For HgZnTe2 (R3m), we look for the thickness of a film with (11-20) faces that brings the electron affinity to 3.531 eV, within 0.040 eV. The runs are done with PBEsol+D3(BJ) in GPAW. The crystal structures had been relaxed with PBE before these calculations. Runs can only be done at 4.5, 6.8, 9 and 11.3 Å. Nothing in between is available.

The search begins at 6.8 Å, with a result of 4.066 eV.

The value is above the target. To find the direction, a second run is made at 4.5 Å, giving 3.528 eV.

That is close enough to the target of 3.531 eV, so the search stops here after two runs.